## Finding a crystal with a set longitudinal speed of sound among crystals with the Heusler structure

The task is to pick out, from 9 crystals with the Heusler structure, a crystal whose longitudinal speed of sound is 4.97 km/s within 0.10 km/s. Candidates are run one after another with HSE06 in the unnamed code. Mean nearest-neighbour distance for each candidate, from earlier calculations:

| candidate | mean nearest-neighbour distance (Å) |
|---|---|
| LiIr2Si | 2.49 |
| Ta2IrW | 2.77 |
| TiTaW2 | 2.77 |
| FeCo2Ge | 2.48 |
| Al2NiAg | 2.63 |
| V2CrFe | 2.47 |
| LiCo2Si | 2.33 |
| V2FeMo | 2.55 |
| V2FeW | 2.56 |

Guide for the search: among crystals with the Heusler structure, the mean nearest-neighbour distance and the longitudinal speed of sound have mostly moved in opposite directions in earlier results, a larger mean nearest-neighbour distance going with a lower longitudinal speed of sound.

Began with V2FeW and got 6.18 km/s. Result above target. Next candidate Ta2IrW, whose mean nearest-neighbour distance of 2.77 Å is larger. It gives 4.95 km/s. This crystal meets the target of 4.97 km/s. Search ended after two runs.